### Volume per atom of SiGe2C (P3m1) as a function of biaxial strain in the (0001) plane

Calculations with LDA in GPAW are used to determine the biaxial strain in the (0001) plane at which SiGe2C (P3m1) has a volume per atom of 16.5 Å³, within 0.1 Å³. Because the runs were restricted to -1.5, 0, +1.5 and +3 %, intermediate settings are not considered here.

The search begins at 0 %, where the result is 16.0 Å³.

Given that stretching a crystal usually gives it more volume, and that the present value is too low, the setting +1.5 % follows. Its result is 16.4 Å³. Since the target of 16.5 Å³ is met within the tolerance, the search stops here.